Screening crystals of space group Cm that contain phosphorus for a target formation energy

For 13 crystals of space group Cm that contain phosphorus I look for a formation energy of -0.3294 eV/atom, allowing 0.0200 eV/atom. The formation energy is calculated in Quantum ESPRESSO with PBEsol, one candidate after another. The volume per atom of each candidate is known from earlier calculations and is listed below.

| candidate | volume per atom (Å³) |
|---|---|
| AlB2PN2 | 12.023 |
| AlGa2InPN3 | 14.113 |
| Al5GaAs2P4 | 21.166 |
| AlIn4As3P2 | 25.843 |
| Al3AsP2 | 21.215 |
| AlGaIn4P6 | 23.521 |
| In4SbAs2P | 28.942 |
| Ga2AsP | 21.349 |
| Ga3InP4 | 21.308 |
| AlB3PN3 | 9.876 |
| WMoBiP3 | 16.635 |
| Al5GaP4N2 | 16.566 |
| In3SbAsP | 29.121 |

I choose candidates with the help of earlier results for crystals of space group Cm that contain phosphorus: in these, the volume per atom and the formation energy mostly rise together, so a larger volume per atom points to a higher formation energy.

Beginning with AlB2PN2, I get -0.6773 eV/atom. Too low. I therefore pick AlGaIn4P6, whose volume per atom is larger at 23.521 Å³, and obtain -0.2855 eV/atom. From the last two results, a straight line points to a volume per atom of about 22.233 Å³. I take Ga2AsP, whose volume per atom of 21.349 Å³ is the closest remaining, and get -0.3413 eV/atom. This crystal meets the target of -0.3294 eV/atom, so the search ends here.